At which strain along [111] under uniaxial stress the density of BP (zinc blende) comes to 2.931 g/cm³, within 0.005 g/cm³, is settled here by calculations with GFN1-xTB in tblite 0.8.0. Only the settings -1.5, 0, +1.5 and +3 % were available for the runs.

At 0 %, the first run yields 2.899 g/cm³. It is known that stretching a crystal usually lowers its density. With the present value too low, the next run therefore uses −1.5 %, which yields 2.931 g/cm³. The tolerance is satisfied at this point, which concludes the search.